Selecting a crystal by longitudinal speed of sound from among crystals that contain germanium

Among 9 crystals that contain germanium, we look for one whose longitudinal speed of sound lies within 0.1 km/s of 5.9 km/s. The calculations use SevenNet 0.13.0 at the SevenNet-l3i5 level, one candidate at a time. The table below gives the known mean atomic mass of every candidate.

| candidate | mean atomic mass (u) |
|---|---|
| Al2Ga2GeO8 (Cm) | 30 |
| ZrHfSiGeO8 (I-4) | 42 |
| Mg3Si2GeP6 (C2) | 32 |
| ZrTiGe2O6 (P4/mmm) | 38 |
| Mg2TiGeO6 (C2/m) | 27 |
| GeSb2O6 (R3) | 46 |
| Si4Ge3C (P-43m) | 43 |
| Ca6GeSnO2 (P4/mmm) | 46 |
| Hf2SiGeO8 (C222) | 49 |

The search draws on a trend seen in earlier results for crystals that contain germanium, where a higher mean atomic mass mostly comes with a lower longitudinal speed of sound. The search starts with Al2Ga2GeO8. Its longitudinal speed of sound comes out at 7.5 km/s. Too high. The next choice is Si4Ge3C, whose mean atomic mass of 43 u is higher, and it yields 5.9 km/s. As this falls within the tolerance, the search ends with this crystal after two runs.